## The share of Se replaced by Te at which Zn3HgSe4 (Cm) attains a given volume per atom

To determine the share of Se replaced by Te at which Zn3HgSe4 (Cm) attains a volume per atom of 25.657 Å³, within 0.300 Å³, a series of PET-MAD-S 1.6 calculations was carried out in UPET. Calculations are available only at 0, 25, 50, 75 and 100 %, so the search is confined to these settings.

The search begins at 100 %, where the value is 30.179 Å³. With the first run placed at one end of the range of settings and its result too high, the remaining candidates all lay on one side, and the following run, at 75 %, gave 28.694 Å³. The straight line connecting the two latest results crosses the target at about 24 %, and the nearest available choice, 25 %, gives 25.809 Å³. This lies within the tolerance, and the search ended there.